The task is to find the biaxial strain in the (001) plane that brings the minimum direct gap of AlGa2P3 (I-4m2) to 1.782 eV, within 0.008 eV. Calculations with PBEsol in GPAW answer it. We relax the crystal structures with PBE before these calculations. At present the workflow accepts just the settings -2.4, -1.6, -0.8 and 0 %.

We begin with a run at 0 %, which gives 1.763 eV.

At the outermost setting the first run gives a value that is too low. The remaining candidates all lie on one side, and the next run, with −1.6 %, gives 1.840 eV.

We now know the target lies between −1.6 % and 0 %. A run at −0.8 %, in between, gives 1.803 eV.

The results for the neighbouring settings −0.8 % and 0 % straddle 1.782 eV, and neither is close enough. The search settles on 0 %, the closer of the two, with 1.763 eV. A linear fit between them reaches the target at about −0.38 %.

For reference, the table below gives each run described so far, in the order of execution.

```
strain (%)  minimum direct gap (eV)
0                             1.763
−1.6                          1.840
−0.8                          1.803
```